The task is to find the shear strain between [0001] and [1-100] at which the mean nearest-neighbour distance of GeTe (R3m) reaches 2.813 Å, within 0.001 Å. This is answered by calculations with PBEsol in VASP. Runs are possible at 0, +0.75, +1.5 and +2.25 %, and at no intermediate or other setting.

The initial calculation at +0.75 % yields 2.824 Å.
As the value exceeds the target and one point gives no direction, a second calculation is carried out at +2.25 %. It yields 2.813 Å.
The result agrees with the target of 2.813 Å within the tolerance, so the search is complete after two runs.